## A wanted density among crystals of three elements: search notes

Target: a density of 4.3 g/cm³ (tolerance 0.4 g/cm³) among 12 crystals of three elements. I run PET-MAD-S 1.6 in UPET 0.3.1 on one candidate after another.

For all candidates the mean atomic mass is known beforehand, as listed here:

```
candidate     structure  mean atomic mass (u)
Ta6C2N             P312                   125
TiSiN             I-4m2                    30
CuBiS2              R3m                    84
ZrTi2N3            P2/m                    38
MgZnO2             C2/m                    30
TaMoC2             C2/m                    75
GaAlAs2            P3m1                    62
Pb2SbI           P4/mmm                   166
Cd2TeSe             R3m                   108
Na7Pt4Sb             R3                    89
SnNF       half-Heusler                    51
Hg3Os4Si3          C2/m                   145
```

My choice follows earlier results for crystals of three elements, in which a higher mean atomic mass mostly came with a higher density. First candidate: Cd2TeSe. Its density comes out as 5.6 g/cm³. The result is too high. Next is Na7Pt4Sb, with a mean atomic mass of 89 u, which is lower. It gives 5.8 g/cm³. For Na7Pt4Sb the value went the wrong way despite its mean atomic mass, so the rule of thumb does not hold every time. The search continues. Since the value is too high, I pick GaAlAs2, whose mean atomic mass is lower at 62 u. Result: 4.5 g/cm³. This is the crystal I was looking for, and the search ends after three runs.